At which biaxial strain in the (0001) plane does the minimum direct gap of GaAlP2 (R3m) reach 2.09 eV, within 0.05 eV? Calculations with HSE06@PBE in GPAW answer this. Before these calculations, the crystal structures were relaxed with PBEsol. The available runs use 0, +1.2, +2.4 and +3.6 %, and nothing lies in between.

The search begins at +1.2 %, which gives 2.40 eV. The value is too high, but one run cannot tell us the direction. So we try +3.6 % and obtain 1.80 eV. A straight line through the last two runs reaches the target at about +2.4 %. The nearest available setting is +2.4 %, and it gives 2.09 eV. This lies within the tolerance, so the search stops after three runs.